How pressure controls the change in volume per atom of BP (wurtzite)

Goal of this search: a change in volume per atom of −4.6 % for BP (wurtzite), with a tolerance of 0.2 %. The setting varied is pressure. Calculations use LDA in VASP. Each run must use one of the listed settings. These are 2.5, 5, 7.5 and 10 GPa.

We start at 7.5 GPa. The result is −3.9 %. That is too high. One run does not show which way to go. So a second run follows at 10 GPa. It gives −5.0 %. So no available setting works. The neighbours 7.5 GPa and 10 GPa bracket −4.6 %, but both results fall outside the tolerance. 10 GPa is closest, with −5.0 %. A straight line through the two results meets the target at roughly 9.1 GPa.